### Finding the strain along [110] under uniaxial stress at which SrLi4Se2I2 (P4/mmm) reaches a given volume per atom

The target is a volume per atom of 27.478 Å³ for SrLi4Se2I2 (P4/mmm), within 0.030 Å³, and the setting to find is the strain along [110] under uniaxial stress. The runs used PET-OMAD-S in UPET 0.3.1. Runs are possible only at -2, -1, 0, +1 and +2 %.

The first run, at -2 %, gives 27.049 Å³. The value so far is too low. Since stretching a crystal usually gives it more volume, the next run was -1 %, which gave 27.175 Å³.

The linear estimate from the last two runs is about +1.4 %. The closest setting available is +1 %, giving 27.483 Å³. This lies within the tolerance of the target, which ends the search.